### Setting the lattice parameter c of GaCuSeO (R3m) by variation of pressure

The question addressed was at what pressure the lattice parameter c of GaCuSeO (R3m) would be 17.955 Å, with a tolerance of 0.020 Å. It was answered by a series of WC calculations in SIESTA. The calculations were restricted to 0, 1.5, 3 and 6 GPa, and no other settings were available.

A first calculation was carried out at 6 GPa and gave 17.648 Å. The current value was too low, and because pressure usually shortens the lattice parameters, the search turned to the side this implied. At 1.5 GPa the result was 17.950 Å. This value satisfied the tolerance set for the target, and the search finished after two runs in total.